The band gap of InBiSe3 (single layer) depends on the biaxial strain in its plane. The aim is a value of 1.18 eV, within 0.01 eV. The runs use PBE in the unnamed code. Calculations are available only at -1.6, -0.8, 0, +0.8 and +1.6 %.

The first run is at 0 %. It gives 1.08 eV.

The value so far is below the target. The direction of change is not yet known. A second run at -0.8 % gives 1.13 eV.

By a straight line through the last two results, the target lies at about -1.60 %. Of the available settings, -1.6 % is nearest. It yields 1.18 eV.

The result matches the target of 1.18 eV within the tolerance. No further run is needed.